The question is which of 9 crystals that contain copper has a maximum instantaneous d-shell moment of 1.92 μB, within 0.05 μB. The maximum instantaneous d-shell moment is calculated with PBEsol+DMFT in w2dynamics 1.1.5 on the bands of Quantum ESPRESSO 7.5, one candidate at a time. The geometries come from a prior relaxation with r2SCAN. The DMFT results are for the paramagnetic state at 600 K. Previous calculations provide the maximum lasting d-shell moment for all candidates, as follows:

```
candidate     structure  max. lasting moment of a d shell (μB)
Ni3Cu3Sn2            Pm                                   0.07
Nb3Cu4           I4/mmm                                   0.18
V7Cu             I4/mmm                                   0.31
NiCu2              Cmcm                                   0.17
La2CuO4          I4/mmm                                   0.15
TiZnCu2Se2S2       Fmm2                                   0.04
VCu3             P4/mmm                                   0.48
CuBC4N4           P-43m                                   0.00
BaSrCuO3           Pmmn                                   0.29
```

For crystals that contain copper, earlier results show a larger maximum instantaneous d-shell moment mostly in those with a larger maximum lasting d-shell moment. The search follows this. The first candidate is Nb3Cu4, with a maximum instantaneous d-shell moment of 1.80 μB. The result is below the target, so I took BaSrCuO3, with a larger maximum lasting d-shell moment of 0.29 μB. It gives 0.90 μB. Against the rule of thumb, BaSrCuO3 moved the value away from the target. The maximum lasting d-shell moment evidently does not decide alone. I continued from there. Since the value is too low, the next choice is VCu3, whose maximum lasting d-shell moment is larger at 0.48 μB. The result is 2.01 μB. Since the value is too high, the next choice is V7Cu, whose maximum lasting d-shell moment is smaller at 0.31 μB. The result is 1.94 μB. This is the crystal I was looking for, so the search ends here.